Among 10 crystals that contain indium, the aim is to find one whose band gap equals 1.73 eV to within 0.07 eV. Candidates are calculated one after another with LDA in GPAW 26.7.0. The geometries had been optimized with PBEsol prior to the calculations reported here.

For all candidates, the mean atomic mass is already available, as listed below.

\begin{tabular}{lrr}
\hline
candidate & structure & mean atomic mass (u) \\
\hline
CsInS2 & I-42d & 77.96 \\
GaInAsN & Pmm2 & 68.37 \\
Al2Ga3InAs6 & Cm & 68.96 \\
InAu9Sn2 & P-6m2 & 177.08 \\
InWN2 & P6\_3/mmc & 81.67 \\
LiInO2 & P4\_12\_12 & 38.44 \\
Al2In3SbAs4 & Cm & 81.99 \\
InAuTe2 & P3m1 & 141.75 \\
ScZnInO4 & R3m & 41.31 \\
GaIn3As4 & P-4m2 & 89.23 \\
\hline
\end{tabular}

Among crystals that contain indium, a higher mean atomic mass mostly goes with a smaller value of band gap, according to earlier results. The search makes use of this.

Starting with GaInAsN, the band gap is found to be 0.00 eV. Because the result is too low, LiInO2 is calculated next. Its mean atomic mass of 38.44 u is lower, and it yields 1.68 eV. With this result the search for a crystal matching 1.73 eV is complete.